Target: a density of 7.49 g/cm³ for TaNb5P6 (Amm2), within 0.01 g/cm³. The setting varied is biaxial strain in the (100) plane, and each run is carried out with LDA in SIESTA. The workflow supports runs at the following settings only: -3, -2, -1 and 0 %.

The first run, at −2 %, gives 7.68 g/cm³.

At this point the result is too high. It is known that stretching a crystal usually lowers its density, so the search moves to −1 %, obtaining 7.58 g/cm³.

Drawing a straight line through the two most recent points suggests about −0.1 %. The closest setting that can be used is 0 %, yielding 7.49 g/cm³.

The result is close enough to 7.49 g/cm³, and the search stops here after three runs.

The table below lists every run described above, in the order in which it was carried out.

| strain (%) | density (g/cm³) |
|---|---|
| −2 | 7.68 |
| −1 | 7.58 |
| 0 | 7.49 |